The search is for a crystal among 11 crystals of space group I-4m2 whose minimum optical phonon frequency is 183.83 cm⁻¹, within 4.00 cm⁻¹. Candidates are calculated one at a time with PBE in VASP. Earlier calculations give the volume per atom of each candidate, as listed below.

| candidate | volume per atom (Å³) |
|---|---|
| AlGa4P5 | 20.9 |
| YNbSi2O8 | 11.3 |
| GaIn2As2P | 26.6 |
| Cd3Hg2Te4Se | 35.2 |
| GeSnO4 | 12.6 |
| Ga3BiP2 | 24.6 |
| LaTaSi2O8 | 12.1 |
| Al3AsP2 | 21.7 |
| Cd5TeSe2S2 | 29.4 |
| Si4GeC5 | 10.8 |
| AlGa2BiAs2 | 26.6 |

Previous results for crystals of space group I-4m2 show volume per atom and minimum optical phonon frequency mostly moving in opposite directions, those with a larger volume per atom having a lower minimum optical phonon frequency. This guides the selection.

For GaIn2As2P, the first candidate, the calculated minimum optical phonon frequency is 56.95 cm⁻¹.

This is too low, so a crystal with a smaller volume per atom comes next: Si4GeC5, with a volume per atom of 10.8 Å³. It gives 183.51 cm⁻¹.

After two runs, Si4GeC5 is found to meet the target, with 183.51 cm⁻¹.